In this exercise, we look for the pressure at which TiWC (P3m1) has a lattice parameter a of 2.972 Å, to within 0.002 Å. The calculations use PET-MAD-S 1.6 in UPET 0.3.1. You can only run the calculation at the following settings: 0, 2.5, 5 and 10 GPa.

We start at 10 GPa and get 2.953 Å. The current value is too low. We know that pressure usually shortens the lattice parameters. That points to 2.5 GPa as the next setting, and it gives 2.982 Å.

Fitting a straight line through the last two runs gives about 5.1 GPa for the target. The next run is therefore at 5 GPa, the nearest available setting, and gives 2.972 Å. That is close enough to the target of 2.972 Å, and we stop after three runs.